The biaxial strain in the (001) plane is varied for Ba2TiSnO6 (P4/mmm). The aim is a minimum direct gap of 3.210 eV, with a tolerance of 0.007 eV. The unnamed code computes each run with r2SCAN. The available settings are -1.6, -0.8, 0, +0.8 and +1.6 %. No others can be used.

The first run is at −1.6 %. It gives 3.322 eV. An extreme setting was tried first. The value there is too high. Only one direction is left open. Setting 0 % is run next. It yields 3.249 eV.

The linear estimate from the last two runs is about +0.85 %. We run the nearest setting, +0.8 %. The result is 3.213 eV. The result is close enough to 3.210 eV. No further run is needed.